# The volume per atom of SiO2 (I-42d) as a function of strain along [110] under uniaxial stress

We look for the strain along [110] under uniaxial stress that brings the volume per atom of SiO2 (I-42d) to 14.806 Å³, to within 0.020 Å³, calculating with SCAN+rVV10 in VASP 6.6.1. The settings available for the runs were 0, +1, +2 and +3 %, and no others.

At 0 %, the first calculation gives 14.645 Å³.

The value so far is too low. Since stretching a crystal usually gives it more volume, the next setting should lie on the side that corrects this, so we try +1 %, which gives 14.796 Å³.

Since the result now agrees with the target within the tolerance, no further runs are needed.